Our goal is a crystal with a transverse speed of sound of 4.8 km/s, allowing 0.1 km/s either way. There are 12 crystals that contain nitrogen to choose from, and each calculation, done with PBEsol in the unnamed plane-wave code, covers one of them.

Earlier calculations give the volume per atom for each candidate, as listed here.

```
candidate,structure,volume per atom (Å³)
Li5TiAs2N,P4/mmm,13.4
Nb2Mo3N5,P-6m2,10.2
ZrHf2TiN4,P4mm,11.1
VMoN2,Pnnm,9.1
Nb4CN2,I-4m2,11.9
TaMoN2,P6_3/mmc,10.2
AlGa2AsN2,Imm2,14.2
NaLi2Sc3N3Cl3,Cm,14.7
Y2C3N6,C2/m,12.5
Sc3GaInN5,Imm2,11.1
ScAlInN3,P3m1,10.7
Ti3VAl2N2,P3m1,12.5
```

This trend holds for crystals that contain nitrogen in earlier results: a larger volume per atom mostly comes with a lower transverse speed of sound. It helps us decide which candidate to try.

First up is NaLi2Sc3N3Cl3, with a result of 3.5 km/s.

This is too low, so a crystal with a smaller volume per atom is chosen next: ZrHf2TiN4, with a volume per atom of 11.1 Å³. It gives 4.0 km/s.

Since the result is too low, VMoN2 comes next. Its volume per atom of 9.1 Å³ is smaller. The calculation gives 5.4 km/s.

Too high a result points to a larger volume per atom, and ScAlInN3, at 10.7 Å³, is calculated next, yielding 4.6 km/s.

Being below the target, the result points to a smaller volume per atom. For Nb2Mo3N5 (volume per atom 10.2 Å³), the calculation gave 4.8 km/s.

That meets the target: Nb2Mo3N5 gives 4.8 km/s, close enough to 4.8 km/s. The search took five runs.